Among 12 crystals of two elements, the aim is to find a crystal with a band gap of 1.9 eV, within 0.1 eV. The calculations use HSE06 in VASP and treat one candidate at a time. Structural relaxation had been done earlier, with PBE.

Each candidate's mean atomic mass is known beforehand and is shown in the following table.

| candidate | structure | mean atomic mass (u) |
|---|---|---|
| PtAs2 | Pa-3 | 115.0 |
| HgO | zinc blende | 108.3 |
| Sb3As5 | R3m | 92.5 |
| WSe3 | ReO3 type | 105.2 |
| YBi | rock salt | 148.9 |
| Si3Ge | Cmcm | 39.2 |
| Cs2Se3 | Cmc2_1 | 100.5 |
| AlN | WC type | 20.5 |
| Ta2O5 | Pbam | 63.1 |
| WO3 | P4/ncc | 58.0 |
| SnO2 | Pa-3 | 50.2 |
| IrSi | P2_13 | 110.2 |

Since earlier results for crystals of two elements show that those with a higher mean atomic mass mostly have a smaller band gap, the mean atomic mass of each candidate offered a guide to where its band gap would lie.

Starting with WSe3, the calculation gives 0.0 eV. The result is too low. Turning to a lower mean atomic mass, the next candidate is SnO2 (50.2 u), which gives 2.0 eV. This is the crystal sought, since its result meets the target of 1.9 eV.